Finding the share of Mg replaced by Bi that gives MgO (rock salt) the wanted distance to the site's neighbours

Question: which share of Mg replaced by Bi brings the distance to the site's neighbours of MgO (rock salt) to 2.3302 Å, within 0.0080 Å? We use PBEsol calculations in SIESTA to find out. Pick the setting from this list: 0, 3.7, 6.25 and 12.5 %. Other values cannot be run.

First we calculate at 0 %. This gives 2.1186 Å. The first run used the setting at one end of the range, and its value is too low. Only settings on one side are left. The next run uses 3.7 %. It gives 2.3328 Å.

We are close enough to 2.3302 Å now, so we stop. In total we made two runs. Between the runs, interpolation gives exactly 2.3302 Å at about 3.66 %.